The aim is to identify which of 11 films that contain scandium has a band gap of 1.25 eV, within 0.09 eV. The band gap is calculated for one candidate at a time, using PBE in VASP.

The table below lists the previously calculated mean nearest-neighbour distance for each of the candidates.

| candidate | crystal structure | film | mean nearest-neighbour distance (Å) |
|---|---|---|---|
| ScAl2GaN4(010) | Cm | 8.1 Å | 1.8912 |
| ScAg2(100) | I4/mmm | 3.6 Å | 2.8214 |
| LaLu2ScO6(11-20) | – | 8 Å, Sc at the surface | 2.0941 |
| ScZn3(0001) | P6_3/mmc | 8.8 Å | 2.7298 |
| ScAlN2(11-20) | P3m1 | 5.0 Å | 1.9005 |
| ScPt3(111) | Cu3Au type | 4.6 Å | 2.7649 |
| Sc3In2N5(010) | Immm | 9.2 Å | 2.2406 |
| ScRu(110) | CsCl type | 18.2 Å | 2.7526 |
| YSc2In2N5(010) | Imm2 | 7.0 Å | 2.2778 |
| ScNbSi2(110) | Pmn2_1 | 9.8 Å | 2.5358 |
| Sc2BiN3(010) | Immm | 9.6 Å | 2.1928 |

In earlier results for films that contain scandium, those with a larger mean nearest-neighbour distance have mostly shown a smaller band gap. The search makes use of this relation when selecting candidates.

1. For ScAlN2(11-20), the first crystal considered, the calculation gives 1.68 eV.
2. Since the result exceeds the target, the next candidate should have a larger mean nearest-neighbour distance. LaLu2ScO6(11-20), at 2.0941 Å, is selected and yields 2.66 eV.
3. Against the expected trend, LaLu2ScO6(11-20) lies further from the target than before. The mean nearest-neighbour distance evidently does not determine the result alone, and the search proceeds. As the result is too high, a candidate with a larger mean nearest-neighbour distance is taken next. For ScNbSi2(110) (2.5358 Å), the calculation gives 0.00 eV.
4. From the last two results, a linear estimate indicates a mean nearest-neighbour distance of approximately 2.3282 Å. The next candidate is therefore YSc2In2N5(010) (2.2778 Å), with the result 1.21 eV.

With this result the search is complete after four runs. The crystal matches 1.25 eV within the tolerance.